## Cd4Te2SeS (Amm2): determination of the share of Cd replaced by Zn that yields a target formation energy

It is to be determined at which share of Cd replaced by Zn the formation energy of Cd4Te2SeS (Amm2) reaches -0.519 eV/atom, within 0.004 eV/atom. This is answered by calculations with PBEsol in GPAW. Calculations can be performed only at 0, 25, 50, 75 and 100 %.

The initial setting is 0 %, for which the calculation gives -0.464 eV/atom. The first run was made at the extreme setting of the range, and the value obtained there was too high. Only settings on one side remain, so 25 % is run next. It gives -0.470 eV/atom. To continue the change that moved the value toward the target, the next run is placed at 50 %. The result is -0.486 eV/atom.

Since the last change brought the value closer but not yet to the target, a run at 100 %, beyond the previous setting, is carried out and yields -0.531 eV/atom. The last two runs are joined by a straight line, which meets the target at roughly 87 %. A run at 75 %, the nearest available setting, yields -0.509 eV/atom. The search is closed without a setting that meets the tolerance. For 75 % and 100 %, neighbouring settings, the results enclose the target of -0.519 eV/atom, but both miss it by more than allowed. 75 % gives the closer result, -0.509 eV/atom. From a linear fit through the two results, about 86 % is estimated for the target.

For reference, all runs are tabulated below in order of execution.

```
share replaced (%)  formation energy (eV/atom)
0                                       -0.464
25                                      -0.470
50                                      -0.486
100                                     -0.531
75                                      -0.509
```